# A crystal with a chosen volume per atom among crystals of space group Cm

Which of 12 crystals of space group Cm has a volume per atom of 22.2 Å³, within 0.7 Å³? Runs with PBEsol in VASP 6.6.1 test one candidate at a time. For every candidate, the mean atomic mass is known in advance. It is listed below.

\begin{tabular}{lr}
\hline
candidate & mean atomic mass (u) \\
\hline
AlGa3P2N2 & 40.76 \\
Be3CdTe4 & 81.23 \\
TiSiC2 & 24.99 \\
Ga4InSb5 & 100.25 \\
Al3GaHg2Se4 & 86.77 \\
HfCd2SiO6 & 52.74 \\
YScN2 & 40.47 \\
YAl3P3N & 34.60 \\
Si7Ge4Pb & 57.86 \\
In4HgSb4Se & 122.59 \\
Ga3In3Sb2As4 & 91.40 \\
Sc4InBN6 & 32.46 \\
\hline
\end{tabular}

Among crystals of space group Cm, a higher mean atomic mass mostly goes with a larger volume per atom, according to earlier results. We use this to choose the next candidate.

The first candidate, YScN2, gives 12.8 Å³. The result is too low. Next is a crystal with a higher mean atomic mass: Be3CdTe4, with 81.23 u. It gives 24.9 Å³. The result is too high. Next is a crystal with a lower mean atomic mass: HfCd2SiO6, with 52.74 u. It gives 11.0 Å³. Below the target. Next candidate: Si7Ge4Pb, with a higher mean atomic mass of 57.86 u. Result: 22.2 Å³. It matches 22.2 Å³ within the tolerance. The search ends with this crystal.